**AlRu (CsCl type): setting the volume per atom by means of the biaxial strain in the (111) plane**

Which biaxial strain in the (111) plane brings the volume per atom of AlRu (CsCl type) to 13.29 Å³, within 0.02 Å³, was established by successive PBE calculations with VASP. Calculations are available only at -2.25, -1.5, -0.75 and 0 %, so the search is confined to these settings.

Starting at -0.75 %, the calculation gives 13.41 Å³. Because stretching a crystal usually gives it more volume, a result that is too high points to the side of the range where -2.25 % lies, and the run at that setting gave 13.16 Å³. The straight line connecting the two latest results crosses the target at about -1.47 %, and the nearest available choice, -1.5 %, gives 13.28 Å³. That result falls within the tolerance, which brought the search to an end.